We want the biaxial strain in the (001) plane at which GeO2 (rutile) has a density of 6.234 g/cm³, within 0.008 g/cm³. To find it, runs are made with PET-OMAD-S in UPET. A run may be requested at -1, -0.5, 0, +0.5 and +1 %, but not at any other setting.

The first run, at 0 %, gives 6.149 g/cm³. The value so far is too low. Since stretching a crystal usually lowers its density, the next setting to try is -0.5 %, which gives 6.191 g/cm³. A linear estimate from the last two runs puts the target at roughly -1.01 %. We therefore run at -1 %, the closest available setting, and obtain 6.234 g/cm³. The result falls within the tolerance, so no further runs are needed. In all, three runs were made.